At which biaxial strain in the (0001) plane does the strain normal to the plane of FeSe (NiAs type) come to 0.532 %, within 0.090 %? I used PBE calculations in GPAW to find out. The answer has to come from runs at -1.5, -0.75, +0.75 and +1.5 %, as I cannot run at any other setting.

At +1.5 %, the first run gives -0.739 %. The current value is too low. From physics, a crystal that is stretched in a plane usually gets thinner across it. The next setting is therefore +0.75 %, and there the value is -0.384 %. A straight line through the last two runs reaches the target at about -1.19 %. The nearest setting available is -1.5 %, which gives 1.010 %. Taking the last two runs and joining them by a straight line gives about -0.73 % for the target. Running -0.75 %, the closest available, gives 0.471 %. With this result the search is finished, after four runs in total.